**Searching sheets that contain niobium for a target work function**

We seek, among 15 sheets that contain niobium, a crystal whose work function equals 7.095 eV to within 0.060 eV, calculating the work function of each candidate in turn with VASP 6.6.1 using PBE+D3(BJ). Previous calculations have established the mean nearest-neighbour distance for each candidate, and the table that follows gathers these results.

```
candidate                         form  mean nearest-neighbour distance (Å)
Nb2WMoS8                      2 layers                                 2.42
NbSbSe4                       3 layers                                 2.61
Nb3Cl8                    single layer                                 2.48
Nb2CS2                    single layer                                 2.33
NbMoS4                        3 layers                                 2.42
Nb2PdS6                       2 layers                                 2.40
NbO2                          4 layers                                 2.08
ScNbSe4                   single layer                                 2.60
NbFeSe4                   single layer                                 2.44
Nb3Se2S4                  single layer                                 2.50
NbS2       parallel, S over a deeper S                                 2.47
TaNbPdSe6                 single layer                                 2.53
Nb2SnS6                       2 layers                                 2.50
NbWMoS6                       2 layers                                 2.41
NbBiCl                        3 layers                                 2.70
```

Among sheets that contain niobium, earlier results indicate that a larger mean nearest-neighbour distance mostly goes together with a smaller work function, which served as a guide in selecting the next candidate.

The first calculation, for Nb3Se2S4, returns 5.814 eV.

The value lies below the target, which points to a candidate whose mean nearest-neighbour distance is smaller. For Nb2CS2, with 2.33 Å, the result is 5.590 eV.

The value for Nb2CS2 departs from the target rather than approaching it, a reminder that the mean nearest-neighbour distance is not the only factor involved. Since the target is undershot, the next candidate is NbO2, whose mean nearest-neighbour distance is smaller at 2.08 Å, and it returns 7.078 eV.

This value matches the target of 7.095 eV within the tolerance, so this crystal is the one sought.